Selecting a crystal with a target effective hole mass from crystals of four elements

Among 13 crystals of four elements, the aim was to find one with an effective hole mass of 0.206 mₑ within 0.050 mₑ. The effective hole mass was calculated for one candidate at a time with PBEsol in VASP. Values of the band gap from earlier calculations are given for all candidates in the table that follows.

\begin{tabular}{lrr}
\hline
candidate & structure & band gap (eV) \\
\hline
TiBN2Cl & I-4m2 & 1.3 \\
ScZnGaO4 & Imma & 2.6 \\
Cd6TeSe3S2 & Pm & 0.3 \\
Ba2TaBiS6 & Fm-3m & 1.0 \\
ZrHf2TiO8 & P2/m & 2.3 \\
CsYCdN2 & P222 & 0.4 \\
Zn2SiGeP4 & Pc & 1.0 \\
Si6GeSnO16 & C2/m & 3.5 \\
Sc2GaAsN4 & Pm & 1.2 \\
SrHf2PbO6 & P4/nbm & 3.2 \\
Y2Al3BN6 & Cm & 2.0 \\
GePbBi2Te5 & P1 & 0.3 \\
La4HfTi3O14 & R-3m & 3.0 \\
\hline
\end{tabular}

Among crystals of four elements, earlier results showed that the effective hole mass was mostly larger where the band gap was larger, and candidates were chosen accordingly.

The first candidate was Ba2TaBiS6, for which the effective hole mass came out as 0.569 mₑ.

As the last result was too high, the search moved to a smaller band gap and took Cd6TeSe3S2 (0.3 eV), giving 0.164 mₑ.

This value agreed with the target of 0.206 mₑ within the tolerance, and the crystal was taken as the one sought.